The question is at which strain along [110] under uniaxial stress the density of Ba2ZrTiO6 (P4/mmm) reaches 6.28 g/cm³, to within 0.01 g/cm³. We answer it by calculation with PBEsol in the unnamed code. It is worth stating the constraint explicitly: the only settings available for runs are -3, -2, -1 and 0 %.

At 0 %, the starting point, the result is 6.25 g/cm³. The value so far is too low. Since stretching a crystal usually lowers its density, the next setting should lie on the side this indicates, and so we take -1 %, which gives 6.28 g/cm³. That lies within the tolerance of the target, so the search ends here.